The target was a density of states near the Fermi level of 1.596 states/eV per atom for NiRu (P4/mmm), with a tolerance of 0.007 states/eV per atom, and the setting to find was the thickness of a film with (110) faces. All runs used PBE in VASP. Only the settings 5.5, 9.2, 12.8 and 16.5 Å were available for runs, so I could not check anything in between.

Starting at 12.8 Å, I got 1.579 states/eV per atom.

The value was below the target, but a single run gave no direction, so I tried 9.2 Å as well. That gave 1.601 states/eV per atom. The result was within the tolerance, which ended the search after two runs.